We screen 12 crystals that contain arsenic for an elastic constant C33 of 74.6 GPa, within 2.0 GPa, calculating one candidate after another with PET-OMat-S in UPET. The table lists the mean nearest-neighbour distance of the candidates, taken from earlier calculations.

| candidate | mean nearest-neighbour distance (Å) |
|---|---|
| Al2SbAs (P3m1) | 2.5453 |
| MgIrAs2 (R3m) | 2.4252 |
| Ga5Sb2As2P (R3m) | 2.5026 |
| KMnIrAs2 (I-4m2) | 2.6533 |
| Al3GaIn2As6 (P3m1) | 2.5153 |
| Ga2SbAs2P (I-4m2) | 2.5166 |
| Zn2PbAsP (P4mm) | 2.6111 |
| AlGa5As6 (P3m1) | 2.4889 |
| In5SbAs4 (I-4m2) | 2.7074 |
| Al5AsP4 (I-4) | 2.3935 |
| ZrHfAlAsTe2 (P-4m2) | 2.8677 |
| Al4As3P (I-42m) | 2.4287 |

In crystals that contain arsenic, earlier results link a larger mean nearest-neighbour distance mostly to a lower elastic constant C33. This trend guides which candidate comes next. The first candidate is Al2SbAs, with an elastic constant C33 of 116.7 GPa. To lower the result, In5SbAs4 is chosen for its larger mean nearest-neighbour distance of 2.7074 Å. It gives 65.6 GPa. A straight line through the last two points meets the target at a mean nearest-neighbour distance of about 2.6789 Å, so KMnIrAs2 (2.6533 Å) is next. It gives 44.6 GPa. KMnIrAs2 takes the result further from the target, contrary to expectation from its mean nearest-neighbour distance. Other factors matter, and the search continues. To raise the result, Zn2PbAsP is chosen for its smaller mean nearest-neighbour distance of 2.6111 Å. It gives 73.9 GPa. This lies within tolerance, so this crystal is the one sought.